This search covers 12 crystals of four elements. The goal is a mean nearest-neighbour distance of 2.2677 Å within 0.0300 Å, and we calculate candidates one at a time using SevenNet-l3i5 in SevenNet.

The following table gives the known mean atomic mass of each candidate.

| candidate | structure | mean atomic mass (u) |
|---|---|---|
| FeNiW4B4 | C2/m | 89.31 |
| Hf2SiGeO8 | Imm2 | 48.81 |
| Mg3CdCu2Te6 | Pm | 89.83 |
| La4B2N2O3 | Cm | 59.39 |
| MnCoPd3Pt3 | P-4m2 | 127.30 |
| LiNbMnO4 | P4_322 | 31.25 |
| Ba3Zr2HfO9 | P-3m1 | 61.13 |
| CoCuRhIr | P3m1 | 104.40 |
| Ni2Cu3AgSn2 | Pm | 81.66 |
| TaFePb4O8 | Cmmm | 85.26 |
| TaAlSn2O6 | P4/mmm | 54.13 |
| Hf2TiWO8 | Pm | 59.72 |

For crystals of four elements, earlier calculations suggest that the mean atomic mass and the mean nearest-neighbour distance tend to rise together: a higher mean atomic mass mostly means a larger mean nearest-neighbour distance. That guides which candidate to try. First up is Hf2SiGeO8, with a mean nearest-neighbour distance of 1.8763 Å. Below the target. Ni2Cu3AgSn2 has a higher mean atomic mass, 81.66 u, and gives 2.5879 Å. Drawing a straight line through the last two points, the target should sit at a mean atomic mass near 66.88 u. The closest remaining candidate is Ba3Zr2HfO9 at 61.13 u, which gives 2.2875 Å. This crystal meets the requirement, which finishes the search after three runs.